The search covers 13 crystals of three elements, looking for a minimum direct gap of 1.5 eV give or take 0.1 eV. Each candidate is calculated in turn, with rev-vdW-DF2 in VASP 6.6.1. The table lists the formation energy for each candidate, taken from earlier calculations.

```
candidate         formation energy (eV/atom)
CdSiCl6 (R3)                         -1.1731
W4Te3Se5 (Pm)                        -0.3477
Hf2TiS6 (P-31m)                      -1.6307
GePbO2 (Pnma)                        -1.3006
WMo2O6 (P3m1)                        -2.0764
Ge2NCl (Pmn2_1)                      -0.2576
SnSeS (P6_3mc)                       -0.4118
SnPbSe2 (Pmn2_1)                     -0.4974
LaScO3 (P2/m)                        -3.5805
W2TeS3 (P3m1)                        -0.6824
WMoS4 (Pmma)                         -1.0062
CdSnO2 (Cm)                          -1.1910
V2Sn3O8 (C2)                         -2.0456
```

In earlier results for crystals of three elements, the minimum direct gap was mostly smaller where the formation energy was higher. This rule, limited to crystals of three elements, informs the selection.

For CdSiCl6, the first candidate, the minimum direct gap is 3.6 eV. That is too high, so next comes a crystal with a higher formation energy: Ge2NCl, at -0.2576 eV/atom. It gives 1.0 eV. A straight line through the last two results puts the target at a formation energy of about -0.4337 eV/atom. Of those left, SnSeS comes nearest (-0.4118 eV/atom) and gives 0.8 eV. For SnSeS, the result moved away from the target rather than towards it. Formation energy is therefore not the whole story. The search continues. Since the value is too low, W2TeS3 is chosen for its lower formation energy of -0.6824 eV/atom. Its result is 1.0 eV. Too low. The next candidate should have a lower formation energy, so WMoS4 (-1.0062 eV/atom) is tried. It gives 1.5 eV. That result meets the target of 1.5 eV, and the search stops after five runs.